The pressure is sought at which the lattice parameter c of H4C8N (P-1) comes to 8.7965 Å, within 0.0100 Å. The lattice parameter c is calculated with r2SCAN+D3(BJ) in the unnamed code. The admissible settings are 0, 0.5, 1, 1.5 and 2 GPa, and no others.

The first run is at 0 GPa and gives 9.0142 Å. The value is too high. Given that pressure usually shortens the lattice parameters, the appropriate next setting is 0.5 GPa. The run with 0.5 GPa gives 8.9347 Å. The last two runs, joined by a straight line, put the target near 1.37 GPa. Run at 1.5 GPa, the closest available: 8.8346 Å. The linear estimate is about 1.88 GPa, and the nearest setting available is 2 GPa. It gives 8.7909 Å. The result lies within the tolerance around the target 8.7965 Å. The search stops after four runs.

Summary of runs in the sequence carried out:

| pressure (GPa) | c (Å) |
|---|---|
| 0 | 9.0142 |
| 0.5 | 8.9347 |
| 1.5 | 8.8346 |
| 2 | 8.7909 |